The target is a defect formation energy of 7.242 eV, within 0.200 eV, among 11 hafnium vacancies. Calculations with PET-OMAD-S in UPET 0.3.1 were done for one candidate at a time. Values of the outward shift of the neighbours from earlier calculations are available for all the candidates and are listed in the table.

| candidate | crystal structure | defect | mean outward shift of neighbours (Å) |
|---|---|---|---|
| Hf3Si2 | P4/mbm | Hf vacancy (6-fold site), cell of 29 atoms | -0.04 |
| Zr2HfCN2 | P3m1 | Hf vacancy, cell of 23 atoms | 0.10 |
| HfGe2 | Cmcm | Hf vacancy, cell of 29 atoms | -0.09 |
| HfNbC2 | Pmmn | Hf vacancy, cell of 31 atoms | 0.04 |
| Zr2Hf4C3N3 | Cm | Hf vacancy (next to 3 C and 3 N), cell of 23 atoms | 0.10 |
| HfSi | Pnma | Hf vacancy, cell of 31 atoms | -0.08 |
| Hf2CN | P4/mmm | Hf vacancy (next to 2 C and 4 N), cell of 31 atoms | 0.09 |
| ZrHf | WC type | Hf vacancy, +3% biaxial strain in the (0001) plane, cell of 35 atoms | 0.00 |
| Hf2Ti2C3N | R-3m | Hf vacancy, cell of 31 atoms | 0.06 |
| ZrHfTiN3 | Imm2 | Hf vacancy, cell of 29 atoms | 0.09 |
| HfSiS | P4/nmm | Hf vacancy, cell of 23 atoms | -0.01 |

The choice of candidates was guided by earlier results for hafnium vacancies, in which a larger outward shift of the neighbours is mostly accompanied by a higher defect formation energy.

The calculation for the Hf vacancy in HfGe2, the first candidate, gives 2.469 eV.

The result falls short of the target, so the Hf vacancy in Hf2Ti2C3N was chosen for its larger outward shift of the neighbours (0.06 Å). It gives 8.553 eV.

The last two results give a linear estimate of about 0.03 Å for the outward shift of the neighbours. Among those left, the Hf vacancy in HfNbC2 comes nearest at 0.04 Å, and its result is 7.166 eV.

Since this is within the tolerance, the search ended here with the crystal that was being looked for, having needed three runs.